# Finding the thickness of a film with (100) faces that sets the net spin moment per atom of MgMnGe (P4/nmm)

This search looks for the thickness of a film with (100) faces at which the net spin moment per atom of MgMnGe (P4/nmm) comes to 0.99 μB, within 0.01 μB. Each run uses PBEsol in VASP. Only the values 3.8, 5.7, 7.7 and 9.6 Å can be sampled in the calculations.

The first run, at 7.7 Å, gives 0.76 μB.

The value is too low. A second run, at 5.7 Å, is needed to see which way to go. It gives 0.80 μB.

Not far enough yet. Continuing in the same direction, the run at 3.8 Å gives 0.99 μB.

The result is within the tolerance, so the search stops. In total we made three runs.